This memo covers a search through 13 crystals of space group I4/mmm that contain oxygen for a minimum direct gap of 3.315 eV, with a tolerance of 0.100 eV. I run PBEsol calculations in the unnamed code on one candidate at a time.

Earlier calculations give the mean nearest-neighbour distance for each candidate, as follows.

| candidate | mean nearest-neighbour distance (Å) |
|---|---|
| Bi2SeO2 | 2.5031 |
| Sc2Pb3O5F2 | 2.2113 |
| Ba3In2O5F2 | 2.3346 |
| Ca2SiO4 | 1.9341 |
| In2Ge3O6 | 2.0128 |
| Na2La2Si3O10 | 1.8957 |
| SiPb2O4 | 2.0314 |
| Ba2Ca3As2O2 | 2.6789 |
| Sr3Zr2O7 | 2.1875 |
| Li2La2Si3O10 | 1.8358 |
| Na2La2Zr3O10 | 2.1018 |
| Ba3Zr2O7 | 2.2473 |
| KAgO | 2.2441 |

Earlier results for crystals of space group I4/mmm that contain oxygen show that those with a larger mean nearest-neighbour distance mostly have a smaller minimum direct gap. This relation guides the choice among the candidates. First run: KAgO, giving 1.688 eV. Below the target, so next comes Ca2SiO4, whose mean nearest-neighbour distance is smaller at 1.9341 Å. It gives 5.072 eV. A linear estimate from the last two results points to a mean nearest-neighbour distance near 2.0951 Å. The closest remaining crystal is Na2La2Zr3O10, at 2.1018 Å, which gives 3.275 eV. This crystal meets the criterion, so I stopped after three runs.